The goal is a crystal with a minimum direct gap of 0.51 eV, within 0.03 eV, from among 9 sheets that contain tellurium. Each candidate is computed separately using PBE+D3(BJ) in the unnamed plane-wave code. Earlier calculations provide the following mean nearest-neighbour distance for the candidates.

\begin{tabular}{lrr}
\hline
candidate & form & mean nearest-neighbour distance (Å) \\
\hline
Bi3Sb3Te5Se4 & 2 layers & 2.96 \\
Bi4Te3S3 & 2 layers & 2.87 \\
Bi3SbTe5Se & 3 layers & 3.00 \\
Bi2Sb2Te5S & 2 layers & 2.94 \\
W2TeS3 & single layer & 2.46 \\
Ga3In3TeSe5 & 2 layers & 2.54 \\
ScSbTeSe2 & single layer & 2.80 \\
Sb4Te2SeS3 & 3 layers & 2.78 \\
ZrHf2Te2S4 & single layer & 2.62 \\
\hline
\end{tabular}

Among sheets that contain tellurium, a larger mean nearest-neighbour distance has mostly gone with a smaller minimum direct gap in earlier results. The choice of candidates follows this. The first candidate is Bi3SbTe5Se. Its minimum direct gap comes out as 0.33 eV. A value below the target calls for a smaller mean nearest-neighbour distance. The choice is Bi3Sb3Te5Se4, whose mean nearest-neighbour distance is 2.96 Å, and its result is 0.47 eV. A linear estimate places the target at a mean nearest-neighbour distance of about 2.95 Å. Among those not yet calculated, Bi2Sb2Te5S comes closest with 2.94 Å. It yields 0.51 eV. This is the crystal sought. The search ends after three runs.